At what strain along [100] under uniaxial stress does the volume per atom of YSc2InN4 (Cm) reach 12.342 Å³, within 0.005 Å³? Calculations with PET-OMAD-S in UPET answer this. The available settings are 0, +0.5, +1 and +1.5 %. No others can be computed.

At 0 %, the result is 12.303 Å³.

Current value: too low. Because stretching a crystal usually gives it more volume, we move to +0.5 %. Result: 12.339 Å³.

The target is 12.342 Å³, and this result lies within the tolerance. We stop here.